**Pressure as a means to set the lattice parameter a of LiHfTiBiO6 (F-43m)**

For LiHfTiBiO6 (F-43m), the lattice parameter a is to reach 7.82 Å, within 0.01 Å. The pressure needed for this is found with PET-OMat-S calculations in UPET. Values can be obtained at 0, 3, 6, 9 and 12 GPa, but not in between.

Starting at 0 GPa, the value is 7.98 Å.

So far the value is too high. It is known that pressure usually shortens the lattice parameters. The search therefore moves to 6 GPa, which gives 7.89 Å.

A straight line through the last two runs reaches the target at about 10.7 GPa. The nearest setting available is 12 GPa. It gives 7.82 Å.

This lies close enough to the target of 7.82 Å. The search stops after three runs.